The question was at which strain along [010] under uniaxial stress the volume per atom of InI (Cmcm) reaches 35.97 Å³, within 0.02 Å³. I answered it with PET-OMat-S+D3(BJ) calculations in UPET 0.3.1. Only -1.6, -0.8, 0 and +0.8 % are available as settings for these runs.

I started at 0 %, which gave 35.81 Å³. With the current value too low, and given that stretching a crystal usually gives it more volume, the sensible next step was +0.8 %. It produced 35.96 Å³. With 35.96 Å³ at +0.8 %, the target of 35.97 Å³ is reached, in two runs altogether.